**Screening of crystals that contain zinc by effective electron mass**

Which of 14 crystals that contain zinc has an effective electron mass of 0.24 mₑ, within 0.02 mₑ? The effective electron mass is calculated with PBE in CP2K, one candidate at a time.

The minimum direct gap of each candidate, known from earlier calculations, is listed below.

| candidate | structure | minimum direct gap (eV) |
|---|---|---|
| Ba2ZnS3 | P-6 | 1.370 |
| Mg2Zn5CdTe8 | R3m | 0.890 |
| ZnCdSn2O6 | Cm | 0.999 |
| Zn2Al3GaO8 | Cm | 2.191 |
| Mg2Zn3CdO6 | P3m1 | 0.496 |
| Zn5SnSe3S3 | P3m1 | 0.980 |
| Mg2Zn5CdS8 | R3m | 1.669 |
| Mg5Zn3S8 | R3m | 0.938 |
| Zn3Hg2SeS4 | Imm2 | 0.373 |
| Zn5Te3Se2 | R3m | 0.474 |
| KLaZnH6 | P3m1 | 1.751 |
| Mg3Zn4O7 | R3m | 1.101 |
| Mg2Zn5CdSe8 | R3m | 0.926 |
| Zn3Cd2Se2S3 | R3m | 0.703 |

The choice is guided by earlier results for crystals that contain zinc, in which a larger minimum direct gap mostly coincides with a larger effective electron mass.

We start with Zn5Te3Se2, which gives 0.07 mₑ. The result falls short of the target. The next candidate therefore has a larger minimum direct gap: Mg2Zn5CdTe8 (0.890 eV), which gives 0.09 mₑ. The value is too low, so we turn to Mg3Zn4O7, whose minimum direct gap is larger at 1.101 eV. Its result is 0.23 mₑ. This result lies within the tolerance, so this crystal is the one looked for.